The search concerns 10 crystals that contain germanium. The aim is to find one with a mean nearest-neighbour distance of 2.35 Å ± 0.03 Å, calculating the candidates one at a time with PBEsol in VASP 6.6.1. Listed below is the mean atomic mass, already available, for each candidate.

```
candidate              mean atomic mass (u)
Co2Pt2SiGe (P3m1)                     101.5
GeSnC4 (P3m1)                          39.9
TiGeO4 (P2_1)                          30.7
Si8Ge3C (Pm)                           37.9
W2SiGeO8 (Pmmm)                        49.7
ZrNiSi2Ge2 (C2)                        58.6
NiPd3Pt2Ge3 (Pm)                      109.6
Co2Si3Ge (Pn-3m)                       45.8
Zr4Si7Ge (C2)                          52.8
Zn2Co2Ru2SiGe (P-4m2)                  68.9
```

The choice is guided by earlier results for crystals that contain germanium. In these, a higher mean atomic mass mostly accompanies a larger mean nearest-neighbour distance. For the first candidate, GeSnC4, the calculated mean nearest-neighbour distance is 1.81 Å. To raise the value, a candidate with a higher mean atomic mass is taken: Zn2Co2Ru2SiGe, at 68.9 u. The result is 2.49 Å. A straight line through the two most recent points reaches the target at a mean atomic mass of roughly 62.9 u. The nearest candidate left is ZrNiSi2Ge2, at 58.6 u, and its result is 2.61 Å. The value for ZrNiSi2Ge2 went against the rule of thumb, away from the target. This shows that the mean atomic mass does not account for everything. The search carries on. To bring the value down, a candidate with a lower mean atomic mass is taken: Co2Si3Ge, at 45.8 u. The result is 2.33 Å. This is the crystal sought. The search ends after four runs.